# Finding a crystal with a set minimum direct gap among crystals that contain germanium

Among 15 crystals that contain germanium, one with a minimum direct gap of 1.171 eV is sought. The tolerance is 0.200 eV. Calculations use r2SCAN in GPAW and cover one candidate per run. Each crystal structure was first relaxed with LDA. The present values were calculated afterwards.

The following table gives each candidate with its mean atomic mass, known beforehand.

| candidate | structure | mean atomic mass (u) |
|---|---|---|
| Si2GeN4 | P2_1/m | 26 |
| Li8GeO6 | P6_3cm | 15 |
| ZrGe5N8 | R-3m | 40 |
| HfGe5N8 | R-3m | 47 |
| Al4Ge | R-3m | 36 |
| HfGeO4 | I-4m2 | 53 |
| Si4GeSn5 | Imm2 | 78 |
| ZrGeO3 | Amm2 | 42 |
| Sc2GeTe2Se2 | Imm2 | 82 |
| SiGeO4 | Cmmm | 27 |
| GeSnTe2 | Cm | 112 |
| Si3Ge | P3m1 | 39 |
| Ge5SnN8 | R-3m | 42 |
| TiGeC2 | P6_3mc | 36 |
| GeO2 | rutile | 35 |

For crystals that contain germanium, earlier results link the mean atomic mass to the minimum direct gap. A higher mean atomic mass mostly means a smaller minimum direct gap. Candidates are chosen accordingly.

SiGeO4 is calculated first. It gives 4.147 eV. The value lies above the target. So the next candidate should have a higher mean atomic mass. Si4GeSn5 is chosen, at 78 u. Its result is 0.985 eV. Its value meets the target of 1.171 eV within the tolerance. The search stops with this crystal.